### Searching crystals that contain selenium for a desired density

Among 10 crystals that contain selenium, we look for one with a density of 5.40 g/cm³, within 0.10 g/cm³, calculating the density with PBE in VASP for one candidate at a time.

We start from the mean atomic mass, known in advance for all candidates:

```
candidate	mean atomic mass (u)
MnCu2SnSe4 (Pmm2)	77
Pb5SeS4 (Immm)	124
TlCuSe2 (I-42d)	106
Ga2Tl2Te3Se (Fmm2)	126
MgZn3HgSe5 (R3m)	82
Zn2Cd4Te3Se3 (Cm)	100
CaMgGeSe3 (P-6)	62
Pb3Se2S (P-3m1)	135
RuMoTe2Se2 (P2/m)	102
BiSbTe2Se (Imm2)	133
```

Among crystals that contain selenium, a higher mean atomic mass has mostly gone together with a higher density in earlier results. This trend guides which candidate we try next. The first candidate is MgZn3HgSe5, with a density of 5.29 g/cm³. The value lies below the target, so we move to RuMoTe2Se2, whose higher mean atomic mass of 102 u should help. It gives 7.70 g/cm³. This is too high, so we turn to a crystal with a lower mean atomic mass: Zn2Cd4Te3Se3, whose mean atomic mass is 100 u. It gives 5.41 g/cm³. That result lies within the tolerance, which makes this crystal the one sought. The search took three runs in total.